Which share of S replaced by Se gives TiSnS4 (single layer) a lattice parameter b of 6.47 Å, within 0.01 Å? Each run is a PET-MAD-S 1.6 calculation in UPET. Only the settings 0, 25, 50, 75 and 100 % are open for runs.

At 0 % the calculation gives 6.20 Å.

First run at an extreme setting: the value is too low. All remaining settings lie on one side of it. Next is 25 %, with a result of 6.25 Å.

Not far enough yet. 50 %, further on, yields 6.37 Å.

On a straight line through the last two runs, the target falls at about 71 %. The run at 75 %, closest to that, gives 6.43 Å.

The last two points put the target near 92 % on a straight line. Run at 100 %, the nearest available, gives 6.47 Å.

That is near enough to 6.47 Å, so the search ends after five runs.